## A screen of crystals of space group I4/mmm for a chosen formation energy

To find a crystal among 12 crystals of space group I4/mmm with a formation energy of -1.75 eV/atom to within 0.06 eV/atom, sequential r2SCAN calculations were carried out in VASP.

The mean nearest-neighbour distance of each candidate, known from earlier calculations, is listed below.

| candidate | mean nearest-neighbour distance (Å) |
|---|---|
| WSi2 | 2.59 |
| Sc4InN5 | 2.24 |
| Hf5TiCr2N8 | 2.16 |
| Cd4Sb2O | 2.47 |
| SrGa2Pd2 | 2.70 |
| Cs2TeI4Cl2 | 3.07 |
| Nb2Mo3 | 2.76 |
| TaMo2 | 2.75 |
| NaSn2 | 3.18 |
| Bi2TeO2 | 2.56 |
| Al2Ru | 2.59 |
| SrAg2Ge2 | 2.73 |

Candidates were chosen according to earlier findings for crystals of space group I4/mmm, in which a larger mean nearest-neighbour distance mostly accompanied a higher formation energy.

1. First, -1.23 eV/atom was obtained for Cs2TeI4Cl2.
2. The result exceeded the target, so a candidate with a smaller mean nearest-neighbour distance was calculated next. For Nb2Mo3, with 2.76 Å, the result was -0.09 eV/atom.
3. The calculation for Nb2Mo3 departed from the rule of thumb and moved the result away from the target, showing that more than the mean nearest-neighbour distance mattered. We continued the search. To lower the result, we selected Hf5TiCr2N8, whose mean nearest-neighbour distance of 2.16 Å was smaller, and obtained -1.69 eV/atom.

This crystal was accordingly the one sought, and no further candidates were examined after three runs.